Goal: among 10 point defects in crystals that contain lutetium, find one with a defect formation energy of 0.8 eV within 0.2 eV. The defect formation energy is computed with MACE-MPA-0 in MACE 0.3.16 for one candidate after another.

For each candidate, the outward shift of the neighbours is known from earlier calculations:

| candidate | crystal structure | defect | mean outward shift of neighbours (Å) |
|---|---|---|---|
| LuYO3 | R32 | O vacancy (site 1 of 2), cell of 29 atoms | 0.132 |
| LuScNi2Sb2 | R3m | Ni vacancy (next to 3 Lu, 4 Sb and 1 Sc), cell of 23 atoms | −0.024 |
| Lu2AlGaB8 | Amm2 | Ga-on-Lu antisite, cell of 24 atoms | 0.007 |
| LuGa3 | Cu3Au type | Lu-on-Ga antisite, cell of 32 atoms | 0.051 |
| LuAlO3 | Cm | Lu vacancy (7-fold site), cell of 29 atoms | 0.228 |
| LuTiSi | P4/nmm | Si-on-Ti antisite, cell of 24 atoms | −0.025 |
| LuInAu2 | Heusler | Lu-on-Au antisite, cell of 32 atoms | 0.159 |
| LuBi2ClO4 | P4/mmm | Bi-on-Lu antisite, cell of 32 atoms | 0.108 |
| LuNiP | half-Heusler | Lu vacancy, cell of 23 atoms | −0.972 |
| LuGaIn2O6 | R3 | In-on-Ga antisite, cell of 40 atoms | 0.119 |

My choice follows a trend from earlier results for point defects in crystals that contain lutetium: a larger outward shift of the neighbours mostly means a higher defect formation energy.

Starting with the Lu-on-Ga antisite in LuGa3, I obtain a defect formation energy of 2.8 eV. Above the target, so next comes the Si-on-Ti antisite in LuTiSi, whose outward shift of the neighbours is smaller at −0.025 Å. It gives 0.1 eV. A linear estimate from the last two results points to an outward shift of the neighbours near −0.005 Å. The closest remaining crystal is the Ga-on-Lu antisite in Lu2AlGaB8, at 0.007 Å, which gives 4.7 eV. That is too high, so the next candidate should have a smaller outward shift of the neighbours. I chose the Ni vacancy in LuScNi2Sb2, whose outward shift of the neighbours is −0.024 Å. It gives 0.8 eV. This is the crystal I was looking for, so the search ends here.